Biaxial strain in the (111) plane as a means of setting the band gap of RbCl (CsCl type)

We determine the biaxial strain in the (111) plane at which the band gap of RbCl (CsCl type) reaches 4.657 eV to within 0.008 eV, using AM05 calculations performed with Elk. Structural relaxation preceded the present calculations and was carried out with PBE. Calculations could be carried out only at 0, +1, +2 and +3 %.

The search starts at 0 % and returns 4.757 eV. A result that is too high at the outermost setting leaves only one direction open. The subsequent run therefore used +1 %, for which the value was 4.721 eV. The straight line through the preceding two runs meets the target at roughly +2.8 %. At the nearest available setting, +3 %, the result is 4.638 eV. As the target falls between the values at +1 % and +3 %, the next calculation is performed at +2 %, returning 4.680 eV. Results for the neighbouring settings +2 % and +3 % lie on either side of the target of 4.657 eV, and neither is within the tolerance. The best available setting is thus +3 %, which gives 4.638 eV. Interpolating linearly between the two results yields an estimate of about +2.5 %.